# Lattice parameter a of Y2MgO4 (I4/mmm) as a function of pressure

We search for the pressure that brings the lattice parameter a of Y2MgO4 (I4/mmm) to 3.72 Å. The tolerance is 0.01 Å. All runs use PBEsol in GPAW. Calculations can be done for 0, 2, 4 and 8 GPa and for no other setting.

A run at 0 GPa comes first. It gives 3.75 Å. The value so far is too high. We know that pressure usually shortens the lattice parameters. This points to 4 GPa as the next setting. It gives 3.72 Å. This result meets the target. The search stops after two runs.